Target for GaAl3N4 (P3m1): a lattice parameter c of 20.159 Å, within 0.008 Å. I vary the pressure and calculate each setting with PBE in VASP. My calculations are restricted to 0, 1.5, 3 and 4.5 GPa, so the answer has to come from those runs.

The first setting I try is 0 GPa. Result: 20.321 Å. Pressure usually shortens the lattice parameters. With the current value too high, that points me to 3 GPa, and the run there gives 20.209 Å.

Taking the last two points as a straight line puts the target at roughly 4.3 GPa, so I go to 4.5 GPa, the nearest setting. It gives 20.155 Å. The result matches the target of 20.159 Å closely enough, so I end the search.

For reference, here are all the runs, in the order I ran them.

\begin{tabular}{lr}
\hline
pressure (GPa) & c (Å) \\
\hline
0 & 20.321 \\
3 & 20.209 \\
4.5 & 20.155 \\
\hline
\end{tabular}